The aim of this search is to find the biaxial strain in the (001) plane at which the strain normal to the plane of CsPbF3 (cubic perovskite) reaches 0.65 %, within 0.06 %. Each run is a PET-OMAD-S calculation in UPET. Only the settings -1.5, -0.75, +0.75 and +1.5 % can be computed.

At +1.5 %, the first calculation gives -0.61 %. So far the value is too low. It is known that a crystal that is stretched in a plane usually gets thinner across it, and this points to +0.75 % as the next setting. The run there returns -0.32 %. A straight line through the last two runs reaches the target at about -1.76 %. The nearest available setting is -1.5 %, which gives 0.68 %. The search is complete after three runs, because this value is within the tolerance.